Calculations with PBE in VASP are used to find the pressure at which the lattice parameter b of HfSi2O6 (C222) equals 9.7147 Å within 0.0400 Å. Runs are restricted to 0, 4, 8 and 12 GPa, and the search is confined to these settings.

The search begins at 0 GPa, with a result of 9.8918 Å.

It is known that pressure usually shortens the lattice parameters. Because the current value is too high, the next run used 8 GPa and obtained 9.4962 Å.

The last two runs, joined by a straight line, point to about 3.6 GPa. At 4 GPa, the nearest available setting, the result is 9.7146 Å.

This is within the tolerance. The search is complete after three runs.